Task: find the strain along [001] under uniaxial stress that gave CaNi2P2 (I4/mmm) a volume per atom of 14.51 Å³, to within 0.01 Å³. The calculations were done with PBE in CP2K. The available settings were 0, +1.2, +2.4 and +3.6 %, and no calculations were made between or beyond them.

The first run, at +1.2 %, gave 14.43 Å³.

Given a value that was too low, and given that stretching a crystal usually gives it more volume, the search moved to +3.6 %. The calculation returned 14.61 Å³.

The linear estimate from the last two runs was about +2.3 %. The closest setting available was +2.4 %, and it gave 14.51 Å³.

With the result inside the tolerance around the target of 14.51 Å³, the search finished after three runs.